Which biaxial strain in the (10-10) plane gives CdS (P6_3mc) a volume per atom of 26.344 Å³, within 0.020 Å³? Runs with PBE in VASP are used to find it. Runs are available only at -0.5, 0, +0.5 and +1 %.

The first setting is 0 %. It gives 26.101 Å³. So far the result is too low. Because stretching a crystal usually gives it more volume, the search moved to +1 %. That run gave 26.352 Å³.

The search finished after two runs. The last result is within the tolerance. An exact value of 26.344 Å³ would lie at about +0.968 %, by interpolation between the runs.